## Crystals that contain fluorine: search for a crystal with the required density

Calculations with PBEsol in VASP were run one candidate at a time to find which of 15 crystals that contain fluorine gives a density of 4.572 g/cm³ within 0.100 g/cm³. For all candidates, the mean atomic mass was available beforehand, as listed below.

| candidate | mean atomic mass (u) |
|---|---|
| PdF3 (R-3c) | 41 |
| KHgF3 (cubic perovskite) | 59 |
| Cs4Cl3F (Pm-3m) | 82 |
| LiAu2F6 (P321) | 57 |
| NaHF2 (I4/mcm) | 15 |
| CoF2 (P4_2/mnm) | 32 |
| AgSiF6 (P-1) | 31 |
| Li2F (CdI2 type) | 11 |
| CuF2 (P2_1/c) | 34 |
| Ba2CuO2F (R-3m) | 65 |
| NaMnF4 (Cmmm) | 26 |
| MgZnFe2F10 (C2) | 28 |
| CsLuF4 (R-3m) | 64 |
| RbHgF3 (cubic perovskite) | 69 |
| SrLiAlF6 (P312) | 26 |

The choice was guided by earlier results for crystals that contain fluorine, among which a higher mean atomic mass mostly went with a higher density.

NaMnF4 was calculated first. Its density came out at 3.317 g/cm³. With the result too low, the search moved to a higher mean atomic mass: PdF3 (41 u), which gave 5.171 g/cm³. A linear estimate from the last two results placed the target near a mean atomic mass of 36 u. The closest remaining candidate, CuF2 at 34 u, returned 5.009 g/cm³. To bring the value down, a lower mean atomic mass was needed. MgZnFe2F10, at 28 u, was calculated and returned 3.744 g/cm³. The last two results, joined by a straight line, indicated a mean atomic mass of roughly 32 u. The next candidate was CoF2 (32 u), giving 4.740 g/cm³. Since the value exceeded the target, AgSiF6 was chosen for its lower mean atomic mass of 31 u. The result was 4.198 g/cm³. Result: no crystal found. The rule used for the search, together with the results obtained, indicated a mean atomic mass between 31 u and 32 u. None of the candidates not yet tried lay within those limits. The closest was CoF2, at 4.740 g/cm³. In total, six runs were made.